Finding the pressure that gives Ti2AlN (P6_3/mmc) a wanted volume per atom

Question: at what pressure is the volume per atom of Ti2AlN (P6_3/mmc) equal to 12.08 Å³, within 0.05 Å³? Method: PET-OMAD-S calculations with UPET 0.3.1. The choice is limited to 0, 5, 10 and 15 GPa, the only settings at which runs can be made.

A first run at 5 GPa gives 12.45 Å³. The value is too high. Since pressure lowers the volume per atom, the next setting to try is 10 GPa, which gives 12.10 Å³. This meets the target within the tolerance, and the search ends.